I looked for a crystal among 10 films that contain aluminium whose surface energy is 2.59 J/m² to within 0.05 J/m², computing one at a time with PBEsol in SIESTA 5.4.2.

Here are the candidates with their mean nearest-neighbour distance, taken from earlier calculations:

```
candidate        crystal structure   film  mean nearest-neighbour distance (Å)
TaAlNiRu(110)                 P4mm  8.4 Å                                 2.52
Al2NiRh(110)                P4/mmm  8.4 Å                                 2.47
SrAl2Si2(11-20)              P-3m1  6.3 Å                                 2.62
Al5CoNi4(110)               P4/mmm  4.0 Å                                 2.47
AlCuAg(100)                   I4mm  7.8 Å                                 2.57
InAlSb2(11-20)                 R3m  4.4 Å                                 2.69
ScAlN2(110)                 P4/mmm  8.6 Å                                 2.07
LiAlO2(11-20)                 R-3m  4.2 Å                                 1.87
Al3NiCu(11-20)                P3m1  6.1 Å                                 2.42
Al3Ni(11-20)                  R-3m  4.3 Å                                 2.51
```

Earlier results for films that contain aluminium show that a larger mean nearest-neighbour distance mostly goes with a lower surface energy, which guides the choice here. First up: Al3NiCu(11-20), giving 1.73 J/m². Too low. A smaller mean nearest-neighbour distance should help, so the next candidate is ScAlN2(110), with a mean nearest-neighbour distance of 2.07 Å. It gives 1.28 J/m². That went against the rule of thumb: ScAlN2(110) is further from the target, so more than the mean nearest-neighbour distance matters. As the value fell short of the target, LiAlO2(11-20), whose mean nearest-neighbour distance is smaller at 1.87 Å, was calculated next and gave 2.59 J/m². This crystal fits, so the search stops.